# YAs (rock salt): Poisson's ratio against share of Y replaced by La

This search varies the share of Y replaced by La for YAs (rock salt). The target is a Poisson's ratio of 0.2497, give or take 0.0010. The calculations use PBEsol in VASP. Calculations can be done for 0, 25, 75 and 100 % and for no other setting.

At 25 %, the first run yields 0.2361. This is too low. One run does not show which way to go. A second run at 75 % gives 0.2502. The result lies within the tolerance. No further runs are needed.